The goal is to find the biaxial strain in the (001) plane at which the density of Mg2HgTe2Se (I-4m2) comes to 5.028 g/cm³, give or take 0.004 g/cm³. The tool for this is PET-MAD-S 1.6, run in UPET. The calculations could be run only at 0, +1.2, +2.4 and +3.6 %.

We start at 0 %. The result is 5.091 g/cm³. The result is too high. Basic physics says that stretching a crystal usually lowers its density. This makes +1.2 % the sensible next setting. It returns 5.060 g/cm³. By a linear estimate, the target lies near +2.4 %. The next run uses the closest setting, +2.4 %. It returns 5.029 g/cm³. That counts as a match for 5.028 g/cm³. The search stops after three runs.